At what pressure does the mean nearest-neighbour distance of GaInP2 (Cm) come to 2.426 Å (within 0.001 Å)? To find out, we ran PBE+D3 calculations in SIESTA 5.4.2. Only a fixed set of settings is available for runs, namely 0, 0.5, 1, 1.5 and 2 GPa.

Starting at 0 GPa, we get 2.432 Å. So far the result is too high. The physics helps here: pressure usually brings the atoms closer together. Following that, we go to 0.5 GPa, which gives 2.426 Å. With that, the result is inside the tolerance and no further runs are needed.